Calculations with PBEsol in VASP are used to find out at which biaxial strain in the (001) plane the mean nearest-neighbour distance of TiAg (P4/nmm) equals 2.787 Å, within 0.002 Å. Only the following settings are available for runs: -3, -2, -1 and 0 %.

The run at -1 % comes first and gives 2.803 Å. Because stretching a crystal usually moves its atoms apart, a result that is too high points toward -3 %. Running at -3 %, we obtain 2.773 Å. If the value changes linearly, the target lies at about -2.1 %. So we take -2 %, the nearest setting, and find 2.787 Å. We have reached the target of 2.787 Å within the tolerance, which ends the search.

For reference, all runs are collected in the following table in the order they were made.

```
strain (%)  mean nearest-neighbour distance (Å)
-1                                        2.803
-3                                        2.773
-2                                        2.787
```